This section locates the pressure at which the calculated density of Cs2AgSbI6 (P4/mmm) equals 5.7 g/cm³, within 0.1 g/cm³. All runs use PBE in VASP 6.6.1. Runs can be carried out only at 0, 2, 4 and 6 GPa, with no intermediate settings.

The first run, at 0 GPa, gives 4.6 g/cm³. The value obtained so far is too low. It is known that pressure raises the density, so the search moves to 4 GPa and obtains 5.4 g/cm³.

Linear estimation from the two latest runs gives about 5.5 GPa. The nearest available setting is 6 GPa, which returns 5.7 g/cm³. This value falls inside the tolerance, which concludes the search.